# Finding the biaxial strain in its plane that gives WSeS (single layer) a chosen minimum direct gap

For WSeS (single layer), we search for the biaxial strain in its plane that brings the minimum direct gap to 1.66 eV, accepting any result within 0.02 eV. All runs use LDA in FLEUR MaX-R8.1. The atomic positions and cell shapes had already been relaxed with r2SCAN, not with the method used for these calculations. Runs are available at -1.6, -0.8, 0, +0.8 and +1.6 % and at no other settings.

We begin at -1.6 % and obtain 1.88 eV. With the first run at a limit of the range and its value too high, the remaining choices all lie on one side. The run at -0.8 % yields 1.77 eV. A straight line through the last two runs reaches the target at about 0.00 %. The nearest available setting is 0 %, which gives 1.67 eV. With this result inside the tolerance, we stop after three runs.